## Which of the crystals of space group I-4 that contain nitrogen has the wanted minimum direct gap

Goal: among 11 crystals of space group I-4 that contain nitrogen, find one whose minimum direct gap is 2.70 eV within 0.06 eV. Method: PBE calculations in Quantum ESPRESSO, one candidate after another.

The following table gives the mean nearest-neighbour distance of the candidates, taken from earlier calculations.

\begin{tabular}{lr}
\hline
candidate & mean nearest-neighbour distance (Å) \\
\hline
SiGe5N8 & 1.8205 \\
Si4GePbN8 & 1.7801 \\
HfSi4GeN8 & 1.7780 \\
Al2GaInN4 & 1.9497 \\
HfSi5N8 & 1.7678 \\
TiSi4GeN8 & 1.7743 \\
AlNO4 & 1.4506 \\
ZrSi4GeN8 & 1.7783 \\
ZrSi5N8 & 1.7683 \\
TiSi5N8 & 1.7629 \\
ScAl2InN4 & 1.9730 \\
\hline
\end{tabular}

Earlier results for crystals of space group I-4 that contain nitrogen show that those with a larger mean nearest-neighbour distance mostly have a smaller minimum direct gap. This rule guides the choice of the next candidate.

1. Candidate 1 is HfSi4GeN8, with a calculated minimum direct gap of 2.37 eV.
2. The result is below the target. The next choice is a crystal with a smaller mean nearest-neighbour distance: TiSi5N8, at 1.7629 Å. It gives 2.67 eV.

This crystal meets the target of 2.70 eV within the tolerance. The search ends here, after two runs.